At which biaxial strain in the (001) plane does the strain normal to the plane of TiV4Si3 (I4/mcm) come to 1.0 %, within a tolerance of 0.2 %? This is established through calculations with MACE-MPA-0 using MACE 0.3.16. The set of permitted settings comprises -2.4, -1.2, +1.2 and +2.4 % and nothing beyond these.

At +2.4 %, the first run produces a value of -1.8 %. The result so far is too low. The relation that a crystal that is stretched in a plane usually gets thinner across it determines the side on which the search continues, and the calculation at +1.2 % yields -0.9 %.

The last two runs, joined by a straight line, indicate the target at roughly -1.3 %. The closest setting that can be used is -1.2 %, where the result is 1.0 %. The value falls within the accepted tolerance, which brings the search to an end after three runs.